# Finding a target band gap within crystals that contain carbon

Using HSE06@PBE in GPAW, I calculate the band gap of 8 crystals that contain carbon one at a time until one gives 4.71 eV within 0.20 eV. Before these calculations, the structures were relaxed with PBE. Each candidate's mean atomic mass is known beforehand and appears below.

| candidate | structure | mean atomic mass (u) |
|---|---|---|
| Si4GeC5 | I-4m2 | 24.5 |
| Mg2SiCO6 | R32 | 18.5 |
| SiGeC4N8 | P-43m | 18.6 |
| NaC | Immm | 17.5 |
| Sn3CO8 | P3m1 | 41.3 |
| CsY2AsC | P4mm | 79.5 |
| ZrZnSeC | P3m1 | 61.9 |
| Si4GeSn2CO16 | C2 | 28.8 |

I chose candidates with this in mind: among crystals that contain carbon, earlier results show that the band gap is mostly smaller where the mean atomic mass is higher.

1. Starting with ZrZnSeC, I obtain a band gap of 1.22 eV.
2. The result is too low. I move to a lower mean atomic mass and try Si4GeC5 (24.5 u), which gives 2.28 eV.
3. That is too low, so I take a crystal with a lower mean atomic mass next: NaC, with 17.5 u. It gives 4.72 eV.

This crystal meets the target of 4.71 eV, which ends the search.